Search over pressure for a target lattice parameter a in NbMoTe2Se2 (P-6m2)

For NbMoTe2Se2 (P-6m2), the pressure was sought at which the lattice parameter a equalled 3.4095 Å to within 0.0030 Å. All runs used vdW-DF-cx in SIESTA. No runs could be made outside the settings 0, 1.5, 3 and 4.5 GPa.

Run one was done at 0 GPa and gave 3.4553 Å. The last result was too high. The next setting, 3 GPa, was chosen on the side indicated by the fact that pressure usually shortens the lattice parameters. It gave 3.4079 Å. This satisfied the target value, 3.4095 Å, within the tolerance. The search was stopped after two runs.